Finding the biaxial strain in the (001) plane that gives TaAlO4 (I-4m2) a chosen birefringence

At what biaxial strain in the (001) plane does the birefringence of TaAlO4 (I-4m2) come to 0.0212, within 0.0010? Calculations with PBE in VASP answer this. The available settings are limited to -3, -2, -1 and 0 %.

The first calculation is done at 0 %. It comes out at 0.0071.

The first run already used a setting at one end of the range, and its result came out too low. That leaves only the settings on one side, so the next run uses −2 %, which gives 0.0214.

This is close enough to the target, and no further runs are needed.